The question for Al6Sb5As (Pm) is at which strain along [100] under uniaxial stress its mean nearest-neighbour distance reaches 2.6030 Å, within 0.0020 Å. We are answering it with PBEsol calculations in VASP 6.6.1. We can carry out the calculations at -3, -1.5, 0, +1.5 and +3 %, and at no other settings.

Starting from 0 %, we get 2.6001 Å. So far the result is too low. Since stretching a crystal usually moves its atoms apart, we moved to +1.5 % next, and that gave 2.6077 Å. No setting meets the tolerance. The neighbours 0 % and +1.5 % bracket the target of 2.6030 Å, with 0 % nearer at 2.6001 Å. Drawing a straight line between their results, we would expect 2.6030 Å at about +0.6 %.